### Which of the crystals of space group C2/m has the wanted refractive index

We look for a crystal among 9 crystals of space group C2/m with a refractive index of 2.463. A deviation of up to 0.020 is accepted. Each candidate is calculated separately with VASP 6.6.1 at the PBEsol level.

Earlier calculations give the band gap of each candidate. The table below lists them.

```json
[
  {"candidate": "La2LuAlO6", "band gap (eV)": 3.77},
  {"candidate": "Sr2PtSeO6", "band gap (eV)": 2.00},
  {"candidate": "NaLi5Br2Cl4", "band gap (eV)": 5.14},
  {"candidate": "Ba2Cu2O3", "band gap (eV)": 1.77},
  {"candidate": "Sr2PtSO6", "band gap (eV)": 1.86},
  {"candidate": "ScAl2Ag3O6", "band gap (eV)": 1.68},
  {"candidate": "Sr2PtTeO6", "band gap (eV)": 1.93},
  {"candidate": "ScGaCu2O4", "band gap (eV)": 1.35},
  {"candidate": "V2Zn2O7", "band gap (eV)": 1.89}
]
```

We pick candidates using earlier results for crystals of space group C2/m. In that group, a larger band gap mostly means a lower refractive index. We start with V2Zn2O7. The result is 2.367. This is too low. So we pick a crystal with a smaller band gap: ScGaCu2O4, at 1.35 eV. It gives 2.470. The result is close enough to the target. So this crystal is the one we wanted.